## Picking a crystal from films with (11-20) faces by its ionisation energy

In this example we had 9 films with (11-20) faces and wanted to find one with an ionisation energy of 6.4 eV, within 0.1 eV. We calculated the ionisation energy with LDA in GPAW 26.7.0, one candidate at a time. The structures used here came from an earlier relaxation with r2SCAN. For each candidate, the band gap was available from earlier calculations, and we gathered these values into the table below.

| candidate | crystal structure | film | band gap (eV) |
|---|---|---|---|
| ScGaN2(11-20) | P3m1 | 6.7 Å | 1.95 |
| BeCdHgSe3(11-20) | P3m1 | 4.1 Å | 2.07 |
| Ca2PI(11-20) | R-3m | 12.9 Å | 1.41 |
| CuSiAsS(11-20) | R3m | 7.5 Å | 0.54 |
| AlGeP(11-20) | P3m1 | 3.9 Å | 1.11 |
| Si(11-20) | R-3 | 16.4 Å, H-capped | 0.26 |
| Si5Sn(11-20) | P3m1 | 7.9 Å, H-capped | 1.09 |
| Al2AsP(11-20) | R3m | 5.9 Å | 0.35 |
| GaInF6(11-20) | R-3 | 12.9 Å | 3.10 |

Our choice was guided by earlier results for films with (11-20) faces. In those, a larger band gap had mostly come with a higher ionisation energy.

As the first candidate we took ScGaN2(11-20). The result was 4.7 eV.

The result was below the target. We therefore picked GaInF6(11-20), with a larger band gap of 3.10 eV, and got 10.0 eV.

A straight line through the last two results gave about 2.32 eV for the band gap we needed. The closest candidate still available was BeCdHgSe3(11-20), at 2.07 eV, and it gave 6.1 eV.

At this point the search stopped without a match. Based on the results so far and the rule that guided the search, the crystal we wanted should have had a band gap between 2.07 eV and 3.10 eV, but none of the untried candidates fell in that range. The closest result came from BeCdHgSe3(11-20), with 6.1 eV.